This search targets an in-plane stress of 2.1 GPa, within 0.4 GPa, for Si2Ge2SnC (Imm2), varying the biaxial strain in the (010) plane. All runs use PET-OMAD-S in UPET 0.3.1. Runs can be performed at -2.4, -1.2, +1.2 and +2.4 %, and at no other setting.

The search starts at +2.4 %, with a result of 4.2 GPa.

It is known that more stretching needs more tensile stress. As the value was too high, the search moved to +1.2 %, and the result was 2.2 GPa.

This lies within the tolerance of the target value, and the search ends here.